# Searching crystals of three elements for a target band gap

This page follows a search among 15 crystals of three elements for a band gap of 4.102 eV, within 0.200 eV. Each candidate gets its own vdW-DF-cx calculation in SIESTA. For each candidate we already know the mean atomic mass, as listed below.

```
candidate         structure  mean atomic mass (u)
MoSiC2                P-4m2                  37.0
Na2CO3                 C2/m                  17.7
Al6CuRu2               C2/m                  47.5
ZnHg4Te5               Imm2                 150.6
Na5InS4              P2_1/m                  35.8
Ge2SeS               P2_1/m                  64.1
KBaH3      cubic perovskite                  35.9
AlAgSe2               I-42d                  73.2
Zn2SeS                   Cm                  60.4
AgAuPd2             Heusler                 129.4
Sc2SnTe4              I-4m2                 102.7
ZnGeN2               Pna2_1                  41.5
Hf5TaN6                P2/m                  96.5
K5ICl4                 R-3m                  46.4
ScInN2                  R3m                  46.9
```

For crystals of three elements, earlier results link a higher mean atomic mass to a smaller band gap in most cases, and we pick candidates accordingly.

Our first calculation, for AgAuPd2, yields 0.000 eV. The result is too low. Next comes Na2CO3, whose mean atomic mass is lower at 17.7 u, and it yields 4.164 eV. That makes this crystal the one we want, and we stop here.